# Picking a crystal by its density among crystals of space group P6/mmm

Out of 10 crystals of space group P6/mmm, we want the one with a density of 3.19 g/cm³, within 0.70 g/cm³. Candidates are calculated in turn with revPBE, using VASP 6.6.1.

Here is the mean atomic mass of every candidate, which we know beforehand.

```
candidate  mean atomic mass (u)
HfB2                       66.7
Cd                        112.4
Te                        127.6
Ge                         72.6
Pb                        207.2
K                          39.1
Pt                        195.1
Ir                        192.2
Tl                        204.4
Cu                         63.5
```

In earlier results for crystals of space group P6/mmm, the density was mostly higher where the mean atomic mass was higher. This tells us which candidate to try next.

For Ir, the first candidate, the density is 21.10 g/cm³. Since that is too high, we choose K, with a lower mean atomic mass of 39.1 u, and obtain 0.81 g/cm³. Fit a straight line to the last two results and the target falls at a mean atomic mass of roughly 57.1 u. We take Cu, with 63.5 u, and get 8.39 g/cm³. After three runs, the picture is this: the rule points to a mean atomic mass somewhere from 39.1 u to 63.5 u, and we have no untried candidate inside that range. The nearest result came from K, with 0.81 g/cm³.